This section determines, by PBEsol calculations in VASP 6.6.1, the pressure for which the mean nearest-neighbour distance of BaZrSeO2 (P4/mmm) is 2.412 Å, within 0.003 Å. The admissible settings for a run are limited to 0, 2.5, 5 and 10 GPa.

The initial run is made at 0 GPa and gives 2.418 Å. At this stage the result was too high. It is known that pressure usually brings the atoms closer together. Accordingly, the search moved to 5 GPa, where the calculated value was 2.386 Å.

Since the target falls between the values at 0 GPa and 5 GPa, a run is made at 2.5 GPa, which lies between these settings. It yields 2.401 Å. Between the adjacent settings 0 GPa and 2.5 GPa the calculated value passes the target of 2.412 Å, but neither result is within the tolerance. Interpolating linearly gives an estimated setting of about 0.9 GPa. The closest result obtained is that for 0 GPa, 2.418 Å.